## Determination of the thickness of a film with (11-20) faces that sets the surface energy of CoCu2Ag (P-6m2)

The aim is to find the thickness of a film with (11-20) faces at which CoCu2Ag (P-6m2) has a surface energy of 1.505 J/m², within 0.006 J/m². The surface energy is calculated with PBEsol in the unnamed plane-wave code. Runs are possible only at the following settings: 3.9, 5.2, 6.5 and 7.8 Å.

At 3.9 Å, the first calculation yields 1.629 J/m². The first run used the outermost setting and gave a value that is too high. Only settings on one side remain, so the next run uses 5.2 Å. It gives 1.590 J/m². The direction was right, the step too short. A run at 6.5 Å gives 1.539 J/m². The value approached the target but did not reach it. The next setting, 7.8 Å, lies further on and gives 1.506 J/m². The result matches 1.505 J/m² within the tolerance. The search ends here.